At which share of Al replaced by Ga does the lattice parameter c of Al2PN (P3m1) reach 5.8359 Å, within 0.0030 Å? Calculations with PBEsol in the unnamed code answer this. Only the settings 0, 25, 50, 75 and 100 % are available for calculation.

At 0 %, the calculation returns 5.7712 Å. No setting lies past the first one, and that first run gives a value that is too low. The search therefore turns to the remaining side and tries 25 %, which produces 5.7982 Å. Drawing a straight line through the two latest points puts the target near 60 %. At 50 %, the nearest setting we can use, the value is 5.8193 Å. Fitting a straight line to the last two runs, we expect the target at about 70 %. The run at 75 %, the nearest setting, returns 5.8300 Å. A straight line through the last two runs reaches the target at about 89 %. The nearest available setting is 100 %, and it gives 5.8443 Å. No setting meets the target. The neighbours 75 % and 100 % bracket 5.8359 Å, but both miss it by more than the tolerance allows. Of the two, 75 % comes closest with 5.8300 Å, and a straight line between them crosses the target near 85 %.